Target: a minimum direct gap of 0.445 eV ± 0.070 eV, sought among 10 crystals of space group Pmn2_1 that contain sulfur. Each candidate is a separate r2SCAN calculation in GPAW 26.7.0. Values of volume per atom from earlier calculations are listed for every candidate below.

```
candidate	volume per atom (Å³)
GaCd2AgS4	23.536
Zn2SeS	20.948
CdAg2GeS4	23.034
Ga2SeS	24.558
Cd2SeS	26.955
CdCu2GeS4	19.885
Cu3AsS4	18.227
AlCuS2	18.630
Cu2ZnSnS4	19.862
Li2CdGeS4	21.423
```

Earlier work on crystals of space group Pmn2_1 that contain sulfur suggests that their volumes per atom and minimum direct gaps mostly rise together, a larger volume per atom going with a larger minimum direct gap. That guided the selection here.

First candidate: Cu3AsS4, 0.176 eV. To bring the value up, a candidate with a larger volume per atom is needed. Cu2ZnSnS4, whose volume per atom is 19.862 Å³, gives 0.419 eV. That matches 0.445 eV closely enough, so the search stops after two runs.